### The density of InAgO2 (P6_3/mmc) as the biaxial strain in the (0001) plane is varied

We sought the biaxial strain in the (0001) plane at which the density of InAgO2 (P6_3/mmc) reaches 7.098 g/cm³, within 0.020 g/cm³. The density was calculated with PBE in VASP. Only -3, -2, -1 and 0 % are available as settings for the runs.

A first calculation at -3 % yields 7.198 g/cm³. It is known that stretching a crystal usually lowers its density. The result so far was too high, so the next setting was -1 %. This gave 6.984 g/cm³. A straight line through the last two runs points to about -2.1 %. The run at -2 %, the nearest setting, gives 7.090 g/cm³. This meets the target within the tolerance. The search required three runs.